This section follows a search among 8 crystals of space group Fmmm for a minimum optical phonon frequency of 52.6 cm⁻¹, within 3.0 cm⁻¹, in which the candidates are calculated one at a time with PET-MAD-S 1.6 in UPET 0.3.1.

Previous calculations have already established the mean nearest-neighbour distance of the candidates, and these values are listed here.

```
candidate  mean nearest-neighbour distance (Å)
AlGaCu                                    2.53
Nb2F                                      2.07
Ta2F                                      2.07
VW2Si4Ge2                                 2.59
CaSbCl                                    2.83
AlInCu                                    2.64
W2Mo                                      2.74
V2F                                       1.91
```

Earlier results for crystals of space group Fmmm show that those with a larger mean nearest-neighbour distance mostly have a lower minimum optical phonon frequency. This guides the choice among the candidates.

We begin with Nb2F, for which the calculation gives 138.9 cm⁻¹. Since the result exceeds the target, we turn to a larger mean nearest-neighbour distance and take CaSbCl, with 2.83 Å, which gives 51.0 cm⁻¹. This is the crystal that was sought, and the search ends here.